For LaN (rock salt), we vary the share of N replaced by As until the mean nearest-neighbour distance matches 2.8971 Å to within 0.0200 Å, calculated with MACE-MPA-0 in MACE 0.3.16. Calculations are available only at 0, 25, 50, 75 and 100 %.

A first calculation at 100 % returns 3.1016 Å. The first run used a setting at one end of the available range and gave a value above the target, so only settings on one side remain. The next run, at 75 %, gives 3.0102 Å. A linear estimate from the last two points places the target near 44 %. We run the closest setting, 50 %, and obtain 2.9007 Å. The result is close enough to the target of 2.8971 Å, so no further runs are needed.